## Finding the biaxial strain in the (110) plane at which Nb5Ge3 (I4/mcm) reaches a target density

In this protocol the biaxial strain in the (110) plane is varied until the density of Nb5Ge3 (I4/mcm), calculated with CHGNet 0.3.0 in the chgnet package, matches 8.37 g/cm³ within 0.01 g/cm³. Within the present set of calculations, the setting can take only the values -4.5, -3, -1.5 and 0 %, and values in between are not accessible.

At 0 %, the starting point of the search, the result is 8.30 g/cm³. As the current result is too low and stretching a crystal usually lowers its density, the search continues on the side this indicates, with -1.5 %. That run gives 8.37 g/cm³. The target of 8.37 g/cm³ is thus met within the tolerance, which concludes the search.